Target: an ionisation energy of 5.59 eV, within 0.10 eV. Candidates: 13 films that contain magnesium. Each is calculated with PBE in GPAW, one at a time. Structures were taken from an earlier relaxation with r2SCAN. The table below lists the band gap of each candidate from earlier calculations.

| candidate | crystal structure | film | band gap (eV) |
|---|---|---|---|
| MgF2(001) | Pa-3 | 9.9 Å | 5.73 |
| MgCdSeS(11-20) | P3m1 | 8.3 Å | 2.35 |
| MgS(001) | rock salt | 12.9 Å | 2.77 |
| MgSb2O6(100) | P4_2/mnm | 4.7 Å | 1.92 |
| MgCd2Te2Se(010) | Cm | 9.0 Å | 1.80 |
| MgGeN2(11-20) | R3m | 9.6 Å | 0.77 |
| MgZn2Se3(010) | Imm2 | 18.3 Å | 1.93 |
| MgTe(11-20) | wurtzite | 11.5 Å | 2.63 |
| MgSe(001) | rock salt | 5.4 Å | 2.38 |
| MgPbS2(010) | Pmmn | 17.1 Å | 1.48 |
| MgHgTeSe(11-20) | R3m | 8.9 Å | 1.48 |
| KMgBi(100) | P4/nmm | 12.2 Å | 0.44 |
| Mg2PCl(11-20) | P-6m2 | 11.2 Å | 1.56 |

Among films that contain magnesium, earlier results link a larger band gap to a higher ionisation energy in most cases. We use this to choose. The search begins with MgSb2O6(100). The calculated ionisation energy is 7.97 eV. To bring the value down, a crystal with a smaller band gap is chosen. This is MgGeN2(11-20) (0.77 eV), which gives 4.84 eV. The value is below the target, so we pick a larger band gap. Mg2PCl(11-20) has 1.56 eV and gives 4.90 eV. Too low. Next is MgCd2Te2Se(010), whose band gap is larger at 1.80 eV. The result is 5.63 eV. This crystal matches the target. No further candidates are needed.